For InN (rock salt), I searched for the pressure that gives a lattice parameter a of 4.6131 Å, within 0.0090 Å. The runs used TPSS in VASP. At the moment the only settings I can compute are 0, 3, 6 and 12 GPa.

Starting at 0 GPa, I got 4.6863 Å. Right now the value is too high. Since pressure usually shortens the lattice parameters, I moved to 3 GPa. The value there is 4.6605 Å. The linear estimate from the last two runs is about 8.5 GPa. I used 6 GPa, the closest setting, and got 4.6369 Å. The change went the right way but fell short. Going on to 12 GPa gives 4.5936 Å. So there is no setting that works. 4.6131 Å lies between what 6 GPa and 12 GPa give, and they are adjacent. Both results are outside the tolerance. Of the two, 12 GPa is closer at 4.5936 Å. A straight-line estimate gives about 9.3 GPa for the target.